**Matching a target elastic constant C33 among crystals of three elements**

The aim is to find, among 17 crystals of three elements, one with an elastic constant C33 of 313 GPa, give or take 10 GPa. Candidates are calculated one by one with PET-MAD-S 1.6 in UPET.

From previous calculations, the mean nearest-neighbour distance of every candidate is known. The table lists them.

```
candidate          mean nearest-neighbour distance (Å)
GaInN2 (P-4m2)                                   2.016
Ba2HF3 (R3m)                                     2.677
SiPbB12 (P4/mmm)                                 1.865
ZrGeO4 (I4_1/a)                                  1.833
RbClF2 (R-3m)                                    2.115
Hf3Ge3N8 (R3)                                    1.888
Li4AgCl5 (I4/mmm)                                2.532
SiSn2Pb (P3m1)                                   2.695
Si6SnPb (R3m)                                    2.453
NaAgF2 (R-3m)                                    2.327
BaSr4Al9 (R-3m)                                  2.981
Si6Ge9Sn (P3m1)                                  2.423
Ge2SeS (R-3m)                                    2.749
TaNb3N4 (P-6m2)                                  2.206
Hf3W2C5 (I-4m2)                                  2.080
Sn2SbI (P4/mmm)                                  3.184
In7Sb6As (R3m)                                   2.787
```

The choice is guided by a trend seen earlier for crystals of three elements: those with a larger mean nearest-neighbour distance tend to have a lower elastic constant C33.

The search opens with BaSr4Al9, and the result is 86 GPa. The result is below the target. Moving to a smaller mean nearest-neighbour distance, we try NaAgF2 (2.327 Å), which gives 112 GPa. That is too low, so a crystal with a smaller mean nearest-neighbour distance is next: ZrGeO4, whose mean nearest-neighbour distance is 1.833 Å. It gives 318 GPa. This crystal fits the target, and the search ends here.